The aim is to find the biaxial strain in the (0001) plane that brings the volume per atom of Na3Sb (P6_3/mmc) to 27.86 Å³, with a tolerance of 0.10 Å³. Runs were done with r2SCAN in VASP 6.6.1. The available settings are limited to -2, -1, 0, +1 and +2 %.

The initial run was done at 0 % and yields 29.03 Å³. The value so far is too high. Since stretching a crystal usually gives it more volume, the next run uses -1 %, which gives 28.47 Å³.

A linear estimate from the last two runs puts the target at about -2.1 %. The closest setting available, -2 %, was used and gives 27.92 Å³. The result is close enough to the target of 27.86 Å³, and three runs were needed in total.